**Finding the biaxial strain in the (100) plane at which VPtSe4 (C2/m) attains a chosen volume per atom**

This section concerns the biaxial strain in the (100) plane needed for the volume per atom of VPtSe4 (C2/m) to reach 20.20 Å³, within a tolerance of 0.03 Å³. I ran PBE+D3(BJ) calculations in VASP at successive settings. Calculations can be carried out only at the following settings: -1.2, 0, +1.2 and +2.4 %.

My first run used 0 % and gave a value of 19.99 Å³.

The value obtained so far was too low. Since stretching a crystal usually gives it more volume, I chose +2.4 % as the next setting, which gave 20.43 Å³.

A linear estimate from the last two runs places the target near +1.1 %. I therefore ran at +1.2 %, the closest setting available, and obtained 20.21 Å³.

With 20.21 Å³ at +1.2 %, the target of 20.20 Å³ is met after three runs in total.